Screening crystals that contain indium by minimum direct gap

Using PBEsol in PySCF 2.15.1, we search 10 crystals that contain indium for one with a minimum direct gap of 1.51 eV, allowing a deviation of 0.05 eV. Candidates are calculated one at a time.

We already have the mean atomic mass for all candidates, as listed below.

| candidate | structure | mean atomic mass (u) |
|---|---|---|
| InS | Pnnm | 73 |
| Al2InSb3 | P3m1 | 89 |
| In2SiGeO7 | Cm | 40 |
| Al2GaInP4 | Pmm2 | 45 |
| ScIn3N4 | P-43m | 56 |
| YScInN3 | P3m1 | 48 |
| Al2InAs3 | P3m1 | 66 |
| AlInP2 | P3m1 | 51 |
| Al2InP3 | P3m1 | 44 |
| Sc2GaInN4 | P2/m | 41 |

For crystals that contain indium, a higher mean atomic mass has mostly gone together with a smaller minimum direct gap in earlier results, and this helps us decide which candidate to try.

A first calculation for InS gives 1.44 eV.

That is too low. Moving to a lower mean atomic mass, we take Al2InAs3, whose mean atomic mass is 66 u. Its result is 0.80 eV.

Here the rule of thumb fails: the result for Al2InAs3 lies further from the target. Other things besides the mean atomic mass matter, and we go on. Since the result is below the target, we look for a lower mean atomic mass. Al2GaInP4, at 45 u, gives 1.53 eV.

The search ends here, as this crystal matches what we were looking for.